Question for this entry: which of the 15 crystals of space group Pmm2 reaches a volume per atom of 15.70 Å³ (within 0.90 Å³)? Each candidate gets its own PBE calculation in VASP 6.6.1.

The table below gives the mean atomic mass of each candidate, which I already had.

```
candidate  mean atomic mass (u)
P                         30.97
ZrAl3B3N                  27.33
B4AsN3                    20.02
TiAl3                     32.20
Si3Ge                     39.22
CrIn2N2                   61.93
HfGe3                     99.09
ZnBe3Se4                  51.04
Na3PdB                    37.24
Si3C4                     18.90
Cd2TeSe5                  93.41
Si3C2                     21.66
Ca2Sn2N                   66.32
B                         10.81
Zr2S5                     48.96
```

Among crystals of space group Pmm2, a higher mean atomic mass has mostly gone with a larger volume per atom in earlier results, so I let that guide the choice. Candidate 1 is P. Result: 14.70 Å³. Too low. I moved to TiAl3, whose mean atomic mass is higher (32.20 u), and got 16.28 Å³. This is within tolerance, so the search ends here after two runs.